For ZrHf2TiN4 (P2/m), the biaxial strain in the (100) plane is to be found at which the in-plane stress comes to 8.891 GPa, with a tolerance of 1.000 GPa. The runs are done with PBEsol in VASP. The runs are restricted to -2, -1, +1 and +2 %.

At +1 %, a value of 4.904 GPa is found in the first run.

Because more stretching needs more tensile stress, a value that is too low indicates on which side the next setting should lie. The setting +2 % was taken and yielded 9.569 GPa. This result is accepted, as it falls within the tolerance of the target. The search required two runs.